Which of 15 crystals of three elements has a mean nearest-neighbour distance of 2.6824 Å, within 0.0400 Å? The mean nearest-neighbour distance is calculated for one candidate at a time with PET-OMat-S in UPET 0.3.1.

Known values of mean atomic mass for the candidates are listed in the following table.

```
candidate	mean atomic mass (u)
Ga2FeS4 (P-42m)	46
Mn3AlC (Pm-3m)	41
TaMoC2 (R-3m)	75
Cd4SeS3 (P3m1)	78
GaIrRe6 (P4/nmm)	172
ZrTiO4 (R-3m)	34
ScBN2 (P-6m2)	21
Y5Pt2Bi (I4/mcm)	130
ScNbSn4 (F222)	102
SrSb2O6 (P-31m)	47
ZrPdSi4 (Amm2)	52
Al4As3P (P-43m)	45
KLaSe2 (R-3m)	84
CeAlSi (I4_1md)	65
ScIn3C3 (P-6m2)	61
```

Among crystals of three elements, a higher mean atomic mass has in earlier results mostly gone together with a larger mean nearest-neighbour distance. The search makes use of this tendency. The first candidate is Ga2FeS4, with a mean nearest-neighbour distance of 2.3158 Å. Since the value falls short of the target, the next candidate has a higher mean atomic mass. This is KLaSe2 (84 u), which yields 3.1275 Å. Being too high, the last result points to a lower mean atomic mass. SrSb2O6, with 47 u, is calculated next and gives 2.0837 Å. Drawing a straight line through the last two points gives a mean atomic mass of approximately 68 u. Among the candidates not yet calculated, CeAlSi (65 u) is nearest, and it gives 2.6852 Å. This candidate satisfies the target within the tolerance, which completes the search after four runs.